**Finding the biaxial strain in the (100) plane that gives AlGa2As2P (I-4m2) a chosen volume per atom**

The question now is at which biaxial strain in the (100) plane the volume per atom of AlGa2As2P (I-4m2) reaches 21.99 Å³, to within 0.05 Å³. I answer it with GFN1-xTB calculations in tblite. The runs I have available cover -3.6, -2.4, -1.2 and 0 % and nothing in between.

My first calculation is at -3.6 %. It gives 21.70 Å³.

The value so far is too low. Since stretching a crystal usually gives it more volume, I move to -1.2 %, which gives 22.33 Å³.

From a straight line through the two latest points I estimate about -2.5 %. So I run at -2.4 %, the nearest setting available, and find 22.01 Å³.

This is near enough to 21.99 Å³, and the search is finished.

I collect every run from the steps above in the following table, in the order in which they were made.

| strain (%) | volume per atom (Å³) |
|---|---|
| -3.6 | 21.70 |
| -1.2 | 22.33 |
| -2.4 | 22.01 |